Which of 8 crystals that contain oxygen has a transverse speed of sound of 1.860 km/s, within 0.100 km/s? Candidates are calculated one after another with PET-OMAD-S, run in UPET.

Listed below is the mean atomic mass of each candidate, known beforehand.

```
candidate	mean atomic mass (u)
ReMoO6 (P4mm)	47
LaCuO2 (R-3m)	59
CaO (rock salt)	28
Bi2SeO2 (I4/mmm)	106
Sr4SeO3 (Pm-3m)	60
ZrTi3O8 (C222)	30
CdO (wurtzite)	64
LuVO4 (I4_1/amd)	48
```

Previous results for crystals that contain oxygen indicate that a higher mean atomic mass mostly comes with a lower transverse speed of sound. Candidates were chosen with this in mind.

1. CaO is calculated first. Its transverse speed of sound comes out as 4.705 km/s.
2. The result is too high, so a crystal with a higher mean atomic mass is taken next: Bi2SeO2, with 106 u. It gives 1.773 km/s.

The target of 1.860 km/s is met by this crystal. The search is complete after two runs.